The strain along [001] under uniaxial stress that gives AlRu (CsCl type) a chosen maximum zone-centre phonon frequency without LO shift

For AlRu (CsCl type), the maximum zone-centre phonon frequency without LO shift depends on strain along [001] under uniaxial stress. The aim is a value of 330.2 cm⁻¹, within 0.7 cm⁻¹. The calculations are done with LDA in SIESTA 5.4.2. The settings at which a calculation may be performed are restricted to -4.5, -3, -1.5 and 0 %.

Start at 0 %. The result is 325.7 cm⁻¹. An end setting was tried first, and the value was too low. The remaining settings all lie on one side of it. Next comes −3 %, which gives 333.0 cm⁻¹. A linear estimate from the last two runs points to about −1.8 %. The run at −1.5 % is the nearest possible. Its value is 329.9 cm⁻¹. The value is close enough to the target. No further runs are needed.